The question addressed here is what pressure gives H5SeC9ClO (P-1) a band gap of 1.740 eV, to within 0.010 eV. Each step is a calculation with HSE06+D3, carried out in VASP. The available settings are limited to 0, 1, 2 and 4 GPa.

Starting at 0 GPa, the value obtained is 1.925 eV.

The first run used a setting at one end of the available range, and its value was too high. Only settings on one side therefore remain, and the next is 2 GPa, which gives 1.743 eV. This is within the tolerance of the target, so the search ends here.